Finding the pressure that gives Pb2CBr2O3 (P4/mbm) the wanted lattice parameter a

The goal is to find the pressure at which the lattice parameter a for Pb2CBr2O3 (P4/mbm) comes to 8.23 Å, within 0.02 Å. I ran r2SCAN calculations in VASP 6.6.1 at several settings. Runs are limited to 0, 2.5, 5 and 7.5 GPa, and no other settings are available.

I started at 0 GPa and got 8.37 Å.

As the value is too high and pressure usually shortens the lattice parameters, the search shifts to 5 GPa. That run gave 8.11 Å.

The linear estimate from the last two runs is about 2.7 GPa. I used the nearest available setting, 2.5 GPa, and got 8.23 Å.

That's within the tolerance, so the search is done.